Calculations with PBEsol in VASP are made for one candidate after another, to find which of 13 crystals of 5 elements has a band gap of 2.951 eV within 0.100 eV.

The mean atomic mass is already known for each candidate and is listed below.

| candidate | mean atomic mass (u) |
|---|---|
| Y2Sc3Al2InN8 (Pm) | 37.09 |
| Zr3Mn3Ir3Si2Ge (Imm2) | 95.33 |
| Tl2SnPbIBr5 (Pmmm) | 126.11 |
| Al2GaIn3Sb3As3 (Pm) | 88.18 |
| SrCaTiNbO6 (Pmmm) | 36.45 |
| MgScZnAl3O8 (R3m) | 24.54 |
| CoNiPd2Si2Ge2 (Pm) | 66.49 |
| ZnAl3GaCdO8 (R3m) | 32.60 |
| ZrSnTeSeS2 (Cc) | 80.10 |
| Ta2BiPTe4O4 (Cm) | 98.02 |
| Mg4Si2GeSnO12 (P1) | 26.84 |
| RbKAlAgF6 (F-43m) | 37.34 |
| Cs2K3NaTeO2 (P-4m2) | 62.86 |

The choice is guided by earlier results for crystals of 5 elements: in these, a higher mean atomic mass mostly accompanies a smaller band gap.

First, Al2GaIn3Sb3As3 is calculated, giving 0.000 eV. The value lies below the target. The next candidate has a lower mean atomic mass: MgScZnAl3O8, at 24.54 u, which gives 3.947 eV. Drawing a straight line through the two latest results gives a mean atomic mass of about 40.60 u. RbKAlAgF6, with 37.34 u, is closest among those left and yields 2.969 eV. This lies within the tolerance of the target, and the crystal is the one looked for. The search ends after three runs.